### Control of the strain normal to the plane of ZnCd2Hg3Te3S3 (Cm) through the biaxial strain in the (001) plane

The aim was a strain normal to the plane of -0.404 % for ZnCd2Hg3Te3S3 (Cm), within 0.080 %, by varying the biaxial strain in the (001) plane. Calculations used r2SCAN in the unnamed code. Only -1, -0.5, +0.5 and +1 % are available as settings for the runs.

Starting at +1 %, we obtain -0.788 %. It is known that a crystal that is stretched in a plane usually gets thinner across it. The result so far was too low, so the next setting was +0.5 %. This gave -0.398 %. The search stops here, since the result matches -0.404 % within the tolerance. The exact value of -0.404 % corresponds to about +0.508 %, interpolated between the runs.